Our goal is a phonon-limited electron mobility at 300 K of 280.6 cm²/(V s), within 30.0 cm²/(V s), among 14 crystals that contain selenium. We run PBEsol in Quantum ESPRESSO 7.5 on one candidate at a time. The mobility also draws on other calculations: HSE06 bands from VASP, and GGA electron–phonon couplings from Quantum ESPRESSO. Earlier calculations give the effective electron mass for each of the candidates, as listed below.

| candidate | electron mass (mₑ) |
|---|---|
| ZnCdSe2 (P-4m2) | 0.068 |
| CdSe (wurtzite) | 0.051 |
| ZnSe (zinc blende) | 0.092 |
| CdSe (zinc blende) | 0.045 |
| Zn2SeS (P3m1) | 0.132 |
| Cd2SeS (P-4m2) | 0.073 |
| MgCdSeS (R3m) | 0.155 |
| BPSe4 (I-4) | 0.840 |
| MgSe (wurtzite) | 0.188 |
| ZnCdSeS (R3m) | 0.099 |
| YInSeS (R3m) | 0.540 |
| ZnSe (wurtzite) | 0.096 |
| NaInSe2 (R-3m) | 0.336 |
| MgCdSe2 (P3m1) | 0.121 |

We can use a trend from earlier results here. For crystals that contain selenium, those with a larger effective electron mass mostly have a lower phonon-limited electron mobility at 300 K.

Our first candidate, Cd2SeS, gives a phonon-limited electron mobility at 300 K of 538.9 cm²/(V s). We are above the target. The next crystal, NaInSe2, has a larger effective electron mass (0.336 mₑ) and gives 79.7 cm²/(V s). Fitting a straight line to the last two results gives an effective electron mass of about 0.221 mₑ. The best match left is MgSe (0.188 mₑ), which comes out at 280.6 cm²/(V s). With this result, the crystal we were after has been found.